Which of 14 crystals with the Heusler structure has a shear modulus of 52 GPa, to within 4 GPa? To answer this, the shear modulus is calculated candidate by candidate with HSE06, using the unnamed plane-wave code. The table below gives, for each candidate, the volume per atom obtained in earlier calculations.

```
candidate  volume per atom (Å³)
Al2CuIr                    13.4
MgScCu2                    16.5
V2FeMo                     12.7
LiCo2Si                     9.7
Ta2IrW                     16.3
Al2NiAg                    13.9
TaW2Mo                     16.2
Al2CoNi                    11.9
V2CrFe                     11.6
Al2NiCu                    12.4
V2FeW                      12.9
FeCo2Ge                    11.7
TiTaW2                     16.3
LiIr2Si                    11.9
```

Earlier results for crystals with the Heusler structure show that those with a larger volume per atom mostly have a lower shear modulus, and this guides the choice of the next candidate.

We begin with LiCo2Si, and the calculation gives 146 GPa. Since the result lies above the target, we turn to a crystal with a larger volume per atom, namely Al2NiAg at 13.9 Å³. It gives 44 GPa. By a straight line through the last two results, the target lies near a volume per atom of 13.6 Å³. Al2CuIr comes closest among the rest (13.4 Å³) and gives 57 GPa. The search ends here without a match. Judging from the results so far and the rule that guided the selection, the sought crystal should have a volume per atom between 13.4 Å³ and 13.9 Å³, yet none of the untried candidates falls within that interval. The closest result was that of Al2CuIr, with 57 GPa.